The biaxial strain in the (0001) plane is sought at which the mean nearest-neighbour distance of Ti2TaWN4 (P3m1) comes to 2.1125 Å (tolerance 0.0030 Å). Method: PBEsol in VASP 6.6.1. Only the settings -3, -1.5, 0, +1.5 and +3 % are available for runs.

Start at 0 %, which gives 2.1372 Å.

Because stretching a crystal usually moves its atoms apart, a value that is too high calls for -3 %. Result: 2.1111 Å.

The result is close enough to 2.1125 Å, so the search is complete after two runs.

Exactly 2.1125 Å would need about -2.84 %, by interpolation between runs.